Which of the point defects in crystals that contain boron has the substitution energy we want

Here we have 10 point defects in crystals that contain boron, and we want the one whose substitution energy is 4.9 eV, give or take 0.2 eV. The substitution energy of each candidate gets calculated with PET-OMat-S in UPET, one after the other. So we start from what earlier calculations give for the change in volume per atom of each candidate:

```
candidate  crystal structure                      defect  change in volume (%)
RbMgBO3             P6_3/mmc  Zn-doped, cell of 36 atoms                   6.2
CuBSe2                 I-42d  Cl-doped, cell of 32 atoms                   1.3
MgScB4                  Pmmm  Li-doped, cell of 24 atoms                  −0.8
NbB                     Cmcm  Ga-doped, cell of 28 atoms                   3.3
BaBBiS4                  P-1  Zn-doped, cell of 42 atoms                   1.6
Mo5SiB2               I4/mcm  Zn-doped, cell of 32 atoms                   0.4
B5Sb2AsP2                R3m  Bi-doped, cell of 30 atoms                   1.0
MnB2                  P6/mmm  Ag-doped, cell of 24 atoms                   7.1
TaB2                  P6/mmm  Hf-doped, cell of 24 atoms                   0.8
RhBO3                   R-3c  Pt-doped, cell of 40 atoms                   0.7
```

So for point defects in crystals that contain boron, earlier results say the change in volume per atom and the substitution energy mostly rise together. A larger change in volume per atom tends to mean a higher substitution energy, and we pick on that basis.

Our first calculation is for Bi-doped B5Sb2AsP2, which comes to 1.3 eV. This undershoots. The search turns to Zn-doped RbMgBO3, whose change in volume per atom is larger at 6.2 %. The result is 4.3 eV. The result lies below the target. The next candidate therefore has a larger change in volume per atom, namely Ag-doped MnB2 at 7.1 %, and gives 4.8 eV. So this is the crystal we were looking for.